# Determination of the share of Ga replaced by Al required for a target formation energy in Ga2O3 (C2/m)

Calculations at the PBEsol level with the unnamed plane-wave code were used to find the share of Ga replaced by Al for which the formation energy of Ga2O3 (C2/m) equals -2.2487 eV/atom to within 0.0600 eV/atom. The available settings are restricted to 0, 25, 50, 75 and 100 %.

A value of -2.4742 eV/atom resulted from the initial run at 50 %.

The value was too low. To establish the direction of the change, a further run was carried out at 100 %, which gave -3.0612 eV/atom.

The target is reached at about 31 % according to a straight line through the last two results. At 25 %, the closest available setting, -2.2186 eV/atom was found.

Agreement within the tolerance was thereby reached after three runs, and the search was ended.